## Single layers that contain oxygen selected by their electron affinity

We ask which of 10 single layers that contain oxygen has an electron affinity of 3.69 eV, within 0.10 eV. The electron affinity is calculated with HSE06@PBE in GPAW, one candidate at a time. The crystal structures entering these calculations had been relaxed with rev-vdW-DF2 in a prior step.

Each candidate's band gap is known from earlier calculations. These values are shown below.

| candidate | band gap (eV) |
|---|---|
| LiH2NO3 | 4.46 |
| CdMoTeO6 | 4.61 |
| HfSnO3 | 4.76 |
| GeSn3O4 | 3.76 |
| WMoBr4O4 | 2.20 |
| GeSnO2 | 2.56 |
| PbSeO3 | 4.87 |
| CdH2O2 | 3.88 |
| SnPb2O3 | 3.22 |
| PdSeO3 | 2.58 |

Earlier results give a useful pointer here: among single layers that contain oxygen, those with a larger band gap tend, in most cases, to have a smaller electron affinity.

1. A first calculation on PbSeO3 yields 1.95 eV.
2. That falls short of the target, which points to a smaller band gap. The next candidate is GeSn3O4 (3.76 eV), and it yields 2.35 eV.
3. Since the value is too low, we move to a crystal with a smaller band gap, namely PdSeO3 at 2.58 eV. Its result is 3.75 eV.

The search thus ends with this crystal, which matches the target of 3.69 eV within the tolerance. In total it took three runs.